The goal is an effective electron mass of 0.62 mₑ, with a tolerance of 0.02 mₑ, among 12 crystals that contain calcium. We work through them one by one with LDA calculations in SIESTA.

Each candidate's band gap is already known from earlier calculations, and the table shows them.

```
candidate	structure	band gap (eV)
CaMgAsI	Pmm2	1.075
BaCa2Sb2	P-3m1	1.276
SrCaZr2O6	I-42m	3.733
CaZn3O4	Amm2	1.384
SrCaTi2O6	Amm2	1.943
Ca2TaBiO6	I4/m	2.460
CaPbSe2	R-3m	1.383
Ca3Ga2Cl2O5	I4/mmm	2.836
Ca2SbI	P3m1	1.632
Ca3P2	P-3m1	0.594
CaAg2GeO4	I-42m	0.347
CaLiH3	cubic perovskite	0.718
```

Among crystals that contain calcium, a larger band gap has mostly gone with a larger effective electron mass in earlier results, so we can use the band gap as a guide.

First we calculate SrCaZr2O6. The result is 0.91 mₑ. We're over the target, so the next candidate should have a smaller band gap. Ca2TaBiO6 has 2.460 eV, and it comes out at 0.63 mₑ. This result falls within the tolerance, which makes this crystal the one being looked for.